### Mean nearest-neighbour distance of AlCl3 (single layer) as a function of biaxial strain in its plane

r2SCAN calculations with VASP locate the biaxial strain in its plane giving AlCl3 (single layer) a mean nearest-neighbour distance of 2.3303 Å (tolerance 0.0010 Å). Calculations are available only at -1, 0, +1 and +2 %.

The run at 0 % returns 2.3232 Å. The value is too low. Since stretching a crystal usually moves its atoms apart, the next setting is +1 %, which gives 2.3306 Å. This meets the target of 2.3303 Å within tolerance, ending the search after two runs.